This study searches for the pressure that brings the mean nearest-neighbour distance of Li4MgZnSiGeO8 (Pm) to 1.7651 Å, to within 0.0009 Å, using rigid-ion Morse calculations in LAMMPS. Only the settings 0, 1.5, 3, 4.5 and 6 GPa were available for the runs.

We start at 1.5 GPa, where the calculation yields 1.7751 Å. At this point the result is too high. It is known that pressure usually brings the atoms closer together. This points the search toward 3 GPa, where the value is 1.7702 Å. A straight line through the last two runs reaches the target at about 4.6 GPa. The nearest available setting is 4.5 GPa, which gives 1.7657 Å. This is within the tolerance of the target, so the search ends here.